Search for the strain along [001] under uniaxial stress that brings the volume per atom of GaSb (zinc blende) to 28.49 Å³, within 0.01 Å³. The values are calculated with PBEsol in Quantum ESPRESSO. Runs can be made only at -3, -2, -1 and 0 %. Settings in between cannot be run.

First run: −3 %, giving 28.23 Å³. Because stretching a crystal usually gives it more volume and the current value is too low, the next setting to try is −2 %. This yields 28.26 Å³. Not far enough yet. Continuing in the same direction, the run at −1 % gives 28.39 Å³. The last two runs define a straight line. It hits the target near −0.2 %. The run at 0 %, the nearest setting, gives 28.49 Å³. The target was 28.49 Å³. This result is within the tolerance, so the search ends.

The following table gives each run in the order it was made.

\begin{tabular}{lr}
\hline
strain (\%) & volume per atom (Å³) \\
\hline
-3 & 28.23 \\
-2 & 28.26 \\
-1 & 28.39 \\
0 & 28.49 \\
\hline
\end{tabular}